We screen 10 crystals that contain zinc for a minimum direct gap of 3.466 eV, allowing 0.100 eV, with sequential optB86b-vdW calculations in VASP.

The table below lists the mean atomic mass, which we know in advance for all candidates.

```
candidate         mean atomic mass (u)
MgZn3TeSe2S (Pm)                    67
Zn2CdO3 (Imm2)                      49
ZnCd3Se4 (P-43m)                    90
Mg3ZnO4 (Cmmm)                      25
ZnPbTe2 (P3m1)                     132
ZnSnS2 (R3m)                        62
Zn2CdS3 (Imm2)                      57
ZnS (P6_222)                        49
Mg3ZnO4 (P4/mmm)                    25
ZnTe (P6_422)                       96
```

The choice of candidates follows a trend seen in earlier results for crystals that contain zinc. In these, a higher mean atomic mass usually comes with a smaller minimum direct gap. Our first calculation, for ZnTe, gives 0.350 eV. The result lies below the target, which points to Mg3ZnO4 (Cmmm) with its lower mean atomic mass of 25 u. It yields 3.430 eV. This makes it the crystal sought, and the search stops here.